**Which of the crystals that contain silicon has the wanted Fermi velocity**

The question was which of 9 crystals that contain silicon had a Fermi velocity of 5.596 ×10⁵ m/s, within 0.200 ×10⁵ m/s. We calculated the Fermi velocity one candidate at a time, with PBE in ABINIT. We did not relax the structures here. That had been done earlier with PBEsol. The mean atomic mass did not need calculating. It was known for all candidates, as follows.

| candidate | structure | mean atomic mass (u) |
|---|---|---|
| TaNbSi2 | Immm | 82.51 |
| TaVSi2 | Immm | 72.02 |
| Ti2SiGe | C2/m | 49.11 |
| ZrTaSi2 | Immm | 82.09 |
| HfTaSi2 | Immm | 103.90 |
| TiTaSi2 | Immm | 71.25 |
| PtSi | CsCl type | 111.58 |
| FeSi | zinc blende | 41.97 |
| PtSi | zinc blende | 111.58 |

We relied on a trend seen in crystals that contain silicon. Where the mean atomic mass was higher, the Fermi velocity was mostly higher too. The next candidate was picked on that basis. The search began with PtSi (zinc blende), which gave 9.551 ×10⁵ m/s. Above the target. A crystal with a lower mean atomic mass was needed. We took TaVSi2 (72.02 u), which gave 5.515 ×10⁵ m/s. This was the one. It met the target of 5.596 ×10⁵ m/s, and the search ended after two runs.